# Determination of the biaxial strain in the (001) plane at which TaNb3N4 (Pmm2) attains a prescribed density

Calculations with PBEsol, performed with VASP, are used to establish at which biaxial strain in the (001) plane the density of TaNb3N4 (Pmm2) comes to 9.65 g/cm³ within 0.03 g/cm³. The settings open to calculation are restricted to 0, +1.5, +3 and +4.5 %.

The first run, at 0 %, gives 10.05 g/cm³.

Because the current result is too high and stretching a crystal usually lowers its density, the search proceeds to +1.5 %. The value found there is 9.84 g/cm³.

A straight line through the last two runs reaches the target at about +2.9 %. The nearest available setting is +3 %, which gives 9.63 g/cm³.

This is within the tolerance, and the search ends.